Finding the biaxial strain in the (0001) plane that gives BN (P-6m2) a wanted band gap

Question: at what biaxial strain in the (0001) plane is the band gap of BN (P-6m2) equal to 4.15 eV, within 0.02 eV? Method: LDA calculations with CP2K. Only the settings -3, -1.5, 0, +1.5 and +3 % are available for runs.

The first run, at -1.5 %, gives 4.32 eV.

Too high. To learn which way to move, we run a second time at 0 % and get 4.24 eV.

A linear estimate from the last two runs points to about +1.7 %, so we run at +1.5 %, the closest setting, and get 4.16 eV.

That is close enough to 4.15 eV, so we stop.